The search is for one of 10 crystals of four elements with a bulk modulus of 64.7 GPa, give or take 2.0 GPa. Each candidate is calculated in turn with PET-MAD-S 1.6 in UPET 0.3.1. The table below collects the mean nearest-neighbour distance of each candidate, taken from earlier calculations.

| candidate | structure | mean nearest-neighbour distance (Å) |
|---|---|---|
| Zn3CdTe2Se2 | Fmm2 | 2.547 |
| Cd2Sn2Te3Se | C2/m | 2.999 |
| ZnCdPF | P-6m2 | 2.365 |
| Ge2Sn2Te3S | Cm | 2.798 |
| ZrZnCu2Se4 | I-42m | 2.443 |
| AlGa7Sb4As4 | P3m1 | 2.513 |
| LiIn2TlC2 | P-6m2 | 2.235 |
| Al5Ga3Sb4As4 | Pm | 2.526 |
| CaTiMoO6 | P312 | 1.967 |
| GeSnTeS | P4/mmm | 2.943 |

The choice is guided by a pattern seen earlier in crystals of four elements. Those whose mean nearest-neighbour distance is larger mostly have a lower bulk modulus.

Our first calculation, for CaTiMoO6, gives 110.5 GPa. The value lies above the target. A crystal with a larger mean nearest-neighbour distance should help, so Zn3CdTe2Se2 (2.547 Å) is next, giving 49.4 GPa. A straight line through the last two results puts the target at a mean nearest-neighbour distance of about 2.402 Å. Of the crystals left, ZnCdPF comes closest, at 2.365 Å, and it gives 74.2 GPa. On a straight line through the last two results, the target falls at a mean nearest-neighbour distance of about 2.435 Å. So we try ZrZnCu2Se4, the closest one left at 2.443 Å, and get 65.5 GPa. This crystal fits the target of 64.7 GPa, and the search ends here.